Among 8 crystals of space group P1 that contain chlorine, we look for a bulk modulus of 14.56 GPa, within 0.40 GPa. Calculations with PET-OMat-S+D3(BJ) in UPET test the candidates one after another.

We start from earlier calculations. They give the following volume per atom for the candidates.

| candidate | volume per atom (Å³) |
|---|---|
| YTaBr5Cl3 | 31.2 |
| Rb2Au2ICl5 | 31.1 |
| Rb2Au2I3Cl3 | 34.8 |
| YTaBr7Cl | 32.1 |
| Cd4AsPCl2 | 28.3 |
| TaNbBr5Cl3 | 27.6 |
| Mg2Zn2Br3Cl5 | 23.4 |
| YTaBr2Cl6 | 29.4 |

Among crystals of space group P1 that contain chlorine, a larger volume per atom mostly goes with a lower bulk modulus. Earlier results show this. We use it to pick the next candidate.

For Rb2Au2I3Cl3, the first candidate, the calculation gives 10.61 GPa.

The value is below the target. Next is YTaBr7Cl, with a smaller volume per atom of 32.1 Å³. It gives 11.20 GPa.

Too low. We move to a smaller volume per atom and pick Cd4AsPCl2 (28.3 Å³). The result is 19.75 GPa.

Linear estimate: volume per atom near 30.6 Å³. Of the remaining crystals, Rb2Au2ICl5 is closest (31.1 Å³). The calculation gives 14.41 GPa.

The result matches 14.56 GPa within the tolerance. The search among the crystals stops here.